## Picking one of the crystals of space group Pm by its bulk modulus

We look for a crystal with a bulk modulus of 175 GPa, within 6 GPa. There are 13 crystals of space group Pm to choose from. Each candidate is calculated on its own, with MACE-MPA-0 in MACE 0.3.16. The table below shows the volume per atom for each candidate. These values come from earlier calculations.

```
candidate,volume per atom (Å³)
Ni4SiSn3,15.7
Hf4PtSi3,17.6
Ni3MoSi2Ge2,13.6
PdPtIr2Si4,14.8
Ni3RuSiGe3,13.7
Ni3RuSi4,12.6
ZrHfTi4N6,10.5
CoNi6PtSi4,11.4
Ga10SbAsP8,21.9
IrRu2MoO8,11.3
Co3Ni3Si2Ge,11.5
Al7BSb4As4,25.3
HfSi3Ge2N8,12.2
```

Which candidate comes next? For crystals of space group Pm, earlier results help. A larger volume per atom there mostly means a lower bulk modulus. The search begins with Ga10SbAsP8, which gives 74 GPa. The result is too low, so we go to a smaller volume per atom. The next candidate is Ni3RuSiGe3 (volume per atom 13.7 Å³). We get 141 GPa. The result is too low. Next comes a crystal with a smaller volume per atom. We take IrRu2MoO8 (11.3 Å³) and get 227 GPa. From the last two points, a straight line suggests a volume per atom near 12.8 Å³. We take Ni3RuSi4, which has 12.6 Å³. The result is 170 GPa. The search ends here, after four runs. This is the crystal we looked for.